12 crystals of two elements are candidates. Target density: 3.90 g/cm³, within 0.08 g/cm³. Each is calculated in turn with RPBE+D3 in GPAW 26.7.0. Candidates and their known mean atomic mass:

```
candidate	structure	mean atomic mass (u)
InP	wurtzite	72.90
InSb	wurtzite	118.29
Al2Au	antifluorite	83.64
LaB6	Pm-3m	29.11
ZnSe	wurtzite	72.18
BAs	zinc blende	42.87
Be2Si	antifluorite	15.37
InP	R-3m	72.90
InSb	zinc blende	118.29
InSe	zinc blende	96.90
ZnSe	zinc blende	72.18
AlAs	wurtzite	50.95
```

For crystals of two elements, earlier results link a higher mean atomic mass mostly to a higher density, which guides the next choice. ZnSe (wurtzite) first: 5.24 g/cm³. To bring the result down, BAs was tried, having a lower mean atomic mass of 42.87 u. It gives 5.13 g/cm³. The result is too high, so Be2Si follows, its mean atomic mass lower at 15.37 u. Result 2.12 g/cm³. By a straight line through the last two points, the target lies near 31.63 u in mean atomic mass. LaB6 (29.11 u) is nearest and gives 4.73 g/cm³. For the wanted crystal, the search rule and the results so far give a mean atomic mass between 15.37 u and 29.11 u. All untried candidates lie outside this range, so the search ends without a match. LaB6 came closest, at 4.73 g/cm³.